To find the thickness of a film with (11-20) faces at which TiSiC2 (P3m1) has a surface energy of 2.047 J/m² (within 0.006 J/m²), I ran r2SCAN calculations in VASP. We can run the calculations at 4.9, 6.5, 8.1 and 9.7 Å and at no other setting.

The first run is at 9.7 Å and gives 1.994 J/m². The first result, taken at the outermost setting, was under the target. The search can only move one way from there, so 6.5 Å followed, giving 2.049 J/m². This is close enough to 2.047 J/m², and the search ends after two runs.